It is to be determined at which thickness of a film with (110) faces a band gap of 3.35 eV ± 0.02 eV is obtained for Si2N2O (Cmc2_1). LDA calculations are run in VASP for this. Only the settings 4.7, 9.3, 14 and 18.7 Å can be used for the runs.

At 14 Å, a value of 3.70 eV is found in the first run. The value is too high. Since the direction is not yet known, 9.3 Å is tried next, and 3.60 eV is obtained.

The value moved toward the target without reaching it. Going further, to 4.7 Å, gives 3.35 eV. This result is accepted, as it falls within the tolerance of the target. The search required three runs.